For NaCl (rock salt), we vary the share of Na replaced by Cs and calculate the mean nearest-neighbour distance with PBEsol in Quantum ESPRESSO 7.5 until it meets 2.82 Å, within 0.03 Å. Only the settings 0, 25, 50, 75 and 100 % are available for runs.

The first run, at 75 %, gives 3.36 Å. The value lies above the target. A single run gives no direction, so we try 50 % next and obtain 3.24 Å. The direction is right, the step too small. A run further on, at 0 %, yields 2.81 Å. The result matches the target of 2.82 Å within the tolerance, and the search stops after three runs. By interpolation, the runs give about 1.2 % as the setting for exactly 2.82 Å.